We want the biaxial strain in the (001) plane at which Pt2Si (I4/mmm) has a c-axis Drude plasma energy of 8.40 eV, to within 0.20 eV. The runs below use PBEsol in the unnamed plane-wave code. Only the settings -3, -1.5, 0, +1.5 and +3 % can be used here, so any value in between has to be judged from these runs.

A first calculation at 0 % returns 9.16 eV.

That is too high, and a single run does not tell us which way to move. A second run at +1.5 % gives 8.29 eV.

This is acceptably close to the target of 8.40 eV, so the search is complete.